I ran PBE in VASP 6.6.1 to find the biaxial strain in the (0001) plane at which Co2NiRuSi8 (R3m) reaches a density of 5.038 g/cm³. The tolerance was 0.008 g/cm³. Any run would have to use one of 0, +0.75, +1.5 and +2.25 %.

At 0 %, the first result is 5.153 g/cm³. The current value is too high. The relevant fact here is that stretching a crystal usually lowers its density. Following it, the next setting is +0.75 %. That run gives 5.106 g/cm³. A linear estimate through the last two runs points to about +1.84 %. +1.5 % is the nearest setting available, and it gives 5.062 g/cm³. From the last two runs, a linear estimate gives about +1.91 %. The closest available choice is +2.25 %. The result there is 5.023 g/cm³. The target of 5.038 g/cm³ lies between the results for +1.5 % and +2.25 %. These two are neighbouring settings. Neither result is within the tolerance. The closer one is +2.25 %, with 5.023 g/cm³. A straight line between the two results would reach the target at about +1.96 %.